### Search over biaxial strain in the (001) plane for a target volume per atom in In5Ni6Pd (Imm2)

The task is to find the biaxial strain in the (001) plane at which the volume per atom of In5Ni6Pd (Imm2) reaches 17.34 Å³, within 0.02 Å³, using SevenNet-l3i5 calculations in SevenNet 0.13.0. The available settings were limited to -1, 0, +1 and +2 %.

With the setting at 0 %, the first result is 17.05 Å³. The value so far is too low. Since stretching a crystal usually gives it more volume, the next setting is +1 %, which gives 17.19 Å³.

The last two runs, joined by a straight line, point to about +2.1 %. The run is made at +2 %, the nearest available setting, with a result of 17.34 Å³. With this value inside the tolerance, the search stops after three runs.